# A target substitution energy among nitrogen-doped crystals

Among 14 nitrogen-doped crystals, which one has a substitution energy of 3.8 eV? The tolerance is 0.3 eV. Candidates are calculated one after another with r2SCAN+D3(BJ)-ATM in the unnamed plane-wave code. Earlier calculations give the change in volume per atom for every candidate. The following table lists them.

| candidate | crystal structure | defect | change in volume (%) |
|---|---|---|---|
| ScB2 | P6/mmm | N-doped, cell of 24 atoms | -1.92 |
| Sr2Cu3O5 | Cmmm | N-doped, cell of 40 atoms | 0.06 |
| IrO2 | P4_2/mnm | N-doped, cell of 24 atoms | 0.01 |
| NbSiC2 | P6_3mc | N-doped, cell of 32 atoms | -0.58 |
| CuAsS | Pnma | N-doped, cell of 24 atoms | -3.67 |
| Na3InP2O8 | C2/m | N-doped, cell of 42 atoms | 0.74 |
| SnO2 | P4_2/mnm | N-doped, cell of 48 atoms | 0.51 |
| W2SeS3 | P3m1 | N-doped, cell of 24 atoms | -1.54 |
| TaSiC2 | P3m1 | N-doped, cell of 48 atoms | -0.46 |
| Nb3S4 | P6_3/m | N-doped, cell of 28 atoms | -2.70 |
| PdS | P4_2/m | N-doped, cell of 32 atoms | -2.31 |
| InGaZnO4 | R3m | N-doped, cell of 28 atoms | 0.43 |
| ThO2 | I4/mmm | N-doped, −2% biaxial strain in the (001) plane, cell of 24 atoms | 0.46 |
| Ti2GaC | P6_3/mmc | N-doped, cell of 32 atoms | -0.68 |

Earlier results for nitrogen-doped crystals show that those with a larger change in volume per atom mostly have a higher substitution energy. This trend guides the choice of candidates.

1. The calculation for N-doped ThO2 comes first. It yields 6.0 eV.
2. The result exceeds the target. So we choose N-doped Ti2GaC, whose change in volume per atom is smaller at -0.68 %. Its result is -2.1 eV.
3. From a linear estimate through the last two points, the target lies at a change in volume per atom of about 0.15 %. N-doped Sr2Cu3O5, at 0.06 %, comes closest and returns 3.7 eV.

This crystal fulfils the target of 3.8 eV. The search is complete.